I look for the thickness of a film with (110) faces at which the electron affinity of Cs2PbCl6 (Fm-3m) comes to 5.810 eV, within 0.020 eV, using PBE in Quantum ESPRESSO. I can give results for 3.8, 7.6, 11.5 and 15.3 Å only, since these are the settings at which runs are possible.

The first run, at 3.8 Å, gives 5.325 eV. The first run uses the setting at one end of the range and gives a value that is too low. Only settings on one side remain, so 7.6 Å comes next. It gives 5.654 eV. The last step helped but not enough, so I go on to 11.5 Å, which gives 5.810 eV. This result is within the tolerance, which ends the search after three runs.

Here is the complete set of runs, in the sequence in which I performed them.

```json
[
  {"thickness (Å)": 3.8, "electron affinity (eV)": 5.325},
  {"thickness (Å)": 7.6, "electron affinity (eV)": 5.654},
  {"thickness (Å)": 11.5, "electron affinity (eV)": 5.810}
]
```